**Choosing the thickness of a hydrogen-capped film with (110) faces for SiC (zinc blende) to reach a set electron affinity**

The question here is at which thickness of a hydrogen-capped film with (110) faces the electron affinity of SiC (zinc blende) reaches 1.85 eV, within 0.03 eV. We answer it with PBE0@PBE calculations in GPAW 26.7.0. These calculations start from structures that had previously been relaxed with PBEsol. We were able to run the calculations at 4.6, 6.2, 7.7 and 9.2 Å, and at no other settings.

We begin at 9.2 Å, which yields 2.47 eV.

With the first run at the extreme setting and its value too high, there is no room to move outward. The search proceeds with 6.2 Å and obtains 2.07 eV.

The change was in the right direction but too small, so we go on to 4.6 Å and obtain 1.87 eV.

The search is therefore complete after three runs.